# The pressure at which TiSi (Cmmm) reaches a chosen density

For TiSi (Cmmm), the density is to be brought to 4.39 g/cm³, within 0.01 g/cm³, by choosing the pressure. Calculations with PBE in ABINIT at different settings settle the question. Calculations are available only at 0, 2.5, 5 and 7.5 GPa, so the answer has to be chosen from among these settings.

We begin at 5 GPa and obtain 4.47 g/cm³. As the value we have is too high, we use the fact that pressure raises the density to decide where to go next. This points to 0 GPa, for which the calculation gives 4.31 g/cm³. On a straight line through the last two points, the target lies at about 2.5 GPa. The closest setting we can use is 2.5 GPa, and there the result is 4.39 g/cm³. The result agrees with 4.39 g/cm³ to within the tolerance, and no further runs are needed.

The following table gathers the runs from the steps above, kept in the sequence in which they were made.

```
pressure (GPa)  density (g/cm³)
5                          4.47
0                          4.31
2.5                        4.39
```